### Tuning the band gap of CdS (zinc blende) through the thickness of a film with (110) faces

The aim of this part is to find the thickness of a film with (110) faces at which the band gap of CdS (zinc blende) reaches 1.491 eV, to within 0.040 eV, using WC calculations in SIESTA. Only the settings 4.1, 8.3, 12.4 and 16.5 Å were available for the runs.

At 8.3 Å, the first calculation gives 1.847 eV. Because the value is too high and the direction is not yet known, the next run was made at 12.4 Å, and it gives 1.641 eV. The last step went in the right direction but not far enough, so the next run was made further on at 16.5 Å, which gives 1.517 eV. That is within the tolerance, so this run concluded the search.